Calculations with r2SCAN in VASP were run to find the pressure that brings the lattice parameter b of Mg3Zn3Cd2O8 (Cm) to 3.27 Å, within 0.01 Å. Runs are restricted to 0, 3, 6 and 12 GPa, and no intermediate settings can be computed.

The search begins at 0 GPa, which gives 3.32 Å. So far the value is too high. Since pressure usually shortens the lattice parameters, the next setting lies on the side that corrects this, and 6 GPa gives 3.27 Å. With 3.27 Å at 6 GPa, the target of 3.27 Å is met after two runs.